**ZnCdTe2 (R3m): finding the pressure that gives the wanted minimum direct gap**

Here we look for a pressure that brings the minimum direct gap of ZnCdTe2 (R3m) to 0.728 eV. The tolerance is 0.008 eV. The runs use PBE in SIESTA. Keep the available settings in mind. They are 0, 0.5, 1 and 2 GPa, and nothing in between.

The first run, at 0 GPa, gives 0.680 eV. Since the first setting was at the end of the list and gave a value that is too low, the remaining settings all lie on one side. We take 1 GPa. The result is 0.766 eV. A straight line through the last two runs reaches the target at about 0.56 GPa. The nearest available setting is 0.5 GPa. It gives 0.723 eV. At 0.5 GPa, the value is 0.723 eV. That meets the target of 0.728 eV. It took three runs.